**Finding the biaxial strain in the (001) plane that gives TiNiSi2 (P4/mmm) a target volume per atom**

Here we search for the biaxial strain in the (001) plane that brings the volume per atom of TiNiSi2 (P4/mmm) to 12.58 Å³ within 0.03 Å³, using PBEsol in VASP. The available settings are -2, -1, 0, +1 and +2 %, and no others can be used for a run.

The starting run at 0 % comes out at 12.43 Å³. So far the result is too low. We know that stretching a crystal usually gives it more volume, and this tells us which side to move to. The next setting is +2 %, and it gives 12.72 Å³.

A straight line through the last two runs reaches the target at about +1.0 %. The nearest setting available is +1 %, and it gives 12.58 Å³. That is within the tolerance, and the search ends here.